The task was to find the biaxial strain in the (001) plane at which the minimum direct gap of HfSiSn2O8 (Pmmm) reached 1.87 eV, within 0.03 eV. This was determined with PBEsol calculations in VASP. Runs were possible only at -2, -1, 0, +1 and +2 %.

Run one was done at 0 % and gave 1.58 eV. Too low. A further run at −1 % was made to establish the direction and returned 1.73 eV. A straight-line estimate through the last two results gave roughly −1.9 %. Rounded to the nearest available setting, −2 %, this yielded 1.87 eV. This satisfied the target value, 1.87 eV, within the tolerance. The search was stopped after three runs.

The runs described above are listed below in the order in which they were carried out.

\begin{tabular}{lr}
\hline
strain (\%) & minimum direct gap (eV) \\
\hline
0 & 1.58 \\
-1 & 1.73 \\
-2 & 1.87 \\
\hline
\end{tabular}